Worked example: the share of Ga replaced by Al at which GaIn3Se4 (P3m1) reaches a given lattice parameter a

For GaIn3Se4 (P3m1) we seek the share of Ga replaced by Al that brings its lattice parameter a to 3.946 Å, allowing a tolerance of 0.001 Å. The calculations are run with PBE+D3(BJ) in GPAW. Runs are available at 0, 33.3, 66.7 and 100 % only, so the answer must be sought among these settings.

The opening run is made at 100 %, and it returns 3.940 Å. With the first run made at a limit of the range and its value too low, settings on only one side are left for consideration. 33.3 % is selected next. The result is 3.951 Å. A linear estimate from the last two runs puts the target at roughly 64 %. The nearest setting we can use is 66.7 %, and there the result is 3.946 Å. This lies within the tolerance, so we are finished after three runs.